The goal is a mean nearest-neighbour distance of 2.405 Å for V2SeS3 (P-6m2), within 0.002 Å. We change the biaxial strain in the (0001) plane and calculate the mean nearest-neighbour distance with PBE+D3(BJ), using GPAW. Pick the setting from this list: -1.5, 0, +1.5 and +3 %. Other values cannot be run.

We start at −1.5 %. The result is 2.368 Å. The current value is too low. Because stretching a crystal usually moves its atoms apart, the next setting is +1.5 %. This run gives 2.392 Å. A straight line through the last two points crosses the target near +3.1 %. The closest setting we can run is +3 %. It gives 2.405 Å. That meets the target of 2.405 Å. No more runs are needed.